### Finding the pressure that gives Zr2HfTiO8 (P-42m) a target lattice parameter c

For Zr2HfTiO8 (P-42m) we ask which pressure gives a lattice parameter c of 5.0394 Å within 0.0040 Å. The answer comes from a series of PBE+U calculations carried out in VASP 6.6.1. Our choice is restricted to 0, 2.5, 5, 7.5 and 10 GPa, because these are the only settings at which a run can be done.

We start at 5 GPa and obtain 5.0584 Å. The value so far is too high. Since pressure usually shortens the lattice parameters, the next run uses 7.5 GPa, which gives 5.0415 Å. This matches the target of 5.0394 Å within the tolerance, so the search stops after two runs.